Among 13 films with (10-10) faces, we looked for a surface energy of 1.88 J/m², within 0.10 J/m². The surface energy was computed with PBE in GPAW for one candidate at a time.

We list below the mean nearest-neighbour distance of each candidate. The values come from earlier calculations.

```
candidate	crystal structure	film	mean nearest-neighbour distance (Å)
Ti3CN2(10-10)	P-3m1	7.9 Å	1.99
TiTaB2(10-10)	R-3m	3.7 Å	2.01
K2PtF6(10-10)	P-3m1	15.3 Å	2.16
MnFeTe2(10-10)	P-3m1	3.6 Å	2.67
CoRh(10-10)	R-3m	5.3 Å	2.50
NbC(10-10)	P6_3/mmc	9.6 Å	2.11
RbC8(10-10)	P6/mmm	12.9 Å	1.62
GaSe(10-10)	NiAs type	9.8 Å	2.69
In(10-10)	R-3m	9.3 Å	3.10
Ni2Ge3(10-10)	P-3m1	10.5 Å	2.38
BaCu(10-10)	P6_3/mmc	3.9 Å	2.76
CrTe(10-10)	NiAs type	3.6 Å	2.80
AlP(10-10)	wurtzite	6.7 Å	2.32
```

For films with (10-10) faces, earlier results show that the surface energy is mostly lower where the mean nearest-neighbour distance is larger. The search made use of this.

1. For In(10-10), the first candidate, the surface energy is 0.34 J/m².
2. To raise the result, we chose CoRh(10-10), whose mean nearest-neighbour distance is smaller (2.50 Å). This gives 2.17 J/m².
3. The linear estimate for the mean nearest-neighbour distance is 2.60 Å. Among those left, MnFeTe2(10-10) is closest, at 2.67 Å. Its value is 0.51 J/m².

The search ends here with no result. The mean nearest-neighbour distance sought lies between 2.50 Å and 2.67 Å, as follows from the computed values and the search rule. None of the uncomputed candidates falls in this window. The closest result remains that of CoRh(10-10), at 2.17 J/m², against a target of 1.88 J/m².